A series of PET-OMat-S+D3(BJ) calculations with UPET 0.3.1 was used to identify the biaxial strain in the (100) plane at which the strain normal to the plane of CdHg4Te5 (I-4m2) comes to -0.658 %, within 0.100 %. Calculations are available only at the following settings: -1.5, -0.75, +0.75 and +1.5 %.

An initial calculation at -0.75 % yields 0.696 %. Because a crystal that is stretched in a plane usually gets thinner across it, a value that is too high indicates on which side the target lies. The next run was therefore made at +0.75 % and yielded -0.666 %. With the target of -0.658 % reproduced within the tolerance, the search is complete.